I searched for the strain along [001] under uniaxial stress that gives NiRuSi2 (P2_1) a volume per atom of 11.89 Å³, accepting a deviation of 0.01 Å³. All runs used PBEsol with GPAW. The available settings are limited to -3, -2, -1 and 0 %, so the answer has to be taken from among these.

At -2 %, the calculation gives 11.93 Å³. Because stretching a crystal usually gives it more volume, and the current value is too high, the appropriate next step is -3 %. The run there gives 11.89 Å³. With the result inside the tolerance, the search stops at this point.